Using r2SCAN in the unnamed plane-wave code, we look for the thickness of a film with (100) faces that brings the mean nearest-neighbour distance of ThAgPO (P4/nmm) to 2.3957 Å, within 0.0020 Å. The set of allowed settings is limited to 4, 5.9, 7.9 and 9.9 Å.

We start at 9.9 Å. This gives 2.4379 Å.

The first run was made at an extreme setting, and the result was above the target. This leaves settings on one side only. We therefore try 7.9 Å next and obtain 2.4116 Å.

The direction is right and the step too small. The next run, at 5.9 Å, gives 2.4108 Å.

Since the last step fell short of the target, we go on to 4 Å. The result is 2.3957 Å.

This meets the tolerance, and the search finishes.